I search for the share of Te replaced by S that gives Hg4Te3Se (Pmm2) a lattice parameter b of 8.354 Å (tolerance 0.030 Å), calculating with Stillinger-Weber in LAMMPS. I can only run the calculations at 0, 33.3, 66.7 and 100 %.

I start at 0 %, which gives 9.002 Å. My first run was at one end of the range of settings, and its value came out too high. That leaves only settings on one side, so I ran 66.7 % next. It gives 8.564 Å.

The linear estimate from the last two runs is about 99 %. Nearest setting available: 100 %. Result: 8.364 Å. Close enough to 8.354 Å. I stop the search after three runs.

All runs described above are listed below in the order I made them.

```
share replaced (%),b (Å)
0,9.002
66.7,8.564
100,8.364
```